Target: a bulk modulus of 72 GPa ± 3 GPa, sought among 10 crystals of space group R-3m. Each candidate is a separate PET-MAD-S 1.6 calculation in UPET.

The candidates and their mean nearest-neighbour distances, as obtained in earlier calculations, are as follows:

| candidate | mean nearest-neighbour distance (Å) |
|---|---|
| Rb2KAu3Sb2 | 3.0634 |
| MgPd | 2.6926 |
| Sr4CdHgGe2 | 3.3763 |
| ScTiH4 | 1.9403 |
| Cd5TeS4 | 2.7460 |
| Pb5Te2S3 | 3.0619 |
| MgSiAs2 | 2.6032 |
| ZnCdC2N4 | 1.4876 |
| Ca3MgC4N8 | 1.5134 |
| ScHfN2 | 2.2495 |

Earlier results for crystals of space group R-3m show that those with a larger mean nearest-neighbour distance mostly have a lower bulk modulus, and this guided the choice of candidates.

1. The first candidate is Rb2KAu3Sb2, with a bulk modulus of 22 GPa.
2. With the result too low, the next choice is MgSiAs2, which has a smaller mean nearest-neighbour distance (2.6032 Å). The calculation gives 76 GPa.
3. On a linear estimate the target corresponds to a mean nearest-neighbour distance of about 2.6373 Å. Among those left, MgPd lies closest with 2.6926 Å. Its result is 86 GPa.
4. The rule of thumb fails for MgPd: its result is further from the target than before. Mean nearest-neighbour distance therefore cannot be the only factor, and the search continues. With the result too high, the next choice is Cd5TeS4, which has a larger mean nearest-neighbour distance (2.7460 Å). The calculation gives 74 GPa.

As this is close enough to the target of 72 GPa, no further crystals were examined.